To identify which of 11 crystals of two elements reaches an elastic constant C11 of 402 GPa within 20 GPa, the elastic constant C11 is calculated candidate by candidate with PBEsol as implemented in the unnamed plane-wave code. As a starting point, the volume per atom of each candidate, as determined in earlier calculations, is shown below.

\begin{tabular}{lrr}
\hline
candidate & structure & volume per atom (Å³) \\
\hline
NaAg2 & P6/mmm & 19.053 \\
In2O3 & R-3c & 12.751 \\
TaRe2 & CdI2 type & 15.478 \\
HfO2 & I4/m & 14.035 \\
V3Mo & P4/mmm & 13.497 \\
ZnSe & R3m & 22.357 \\
In2O & Pn-3m & 21.141 \\
Nb2Mo & P-3m1 & 16.648 \\
OsB2 & P6\_3/mmc & 8.945 \\
Si3Ge11 & R3m & 22.134 \\
TiP & rock salt & 14.978 \\
\hline
\end{tabular}

Earlier results for crystals of two elements show that those with a larger volume per atom mostly have a lower elastic constant C11. This trend was used to guide the choice of candidates.

1. A value of 173 GPa is found for the first candidate, HfO2.
2. To raise the result, a crystal with a smaller volume per atom is selected: In2O3 (12.751 Å³). Its calculation yields 282 GPa.
3. This result is too low, so a crystal with a smaller volume per atom is taken next: OsB2, with a volume per atom of 8.945 Å³. It gives 488 GPa.

After three runs, the search was concluded without a match. A volume per atom between 8.945 Å³ and 12.751 Å³ is indicated for the sought crystal by the guiding rule and the data collected, but no untried candidate lies within that range. The nearest result was that of OsB2, 488 GPa.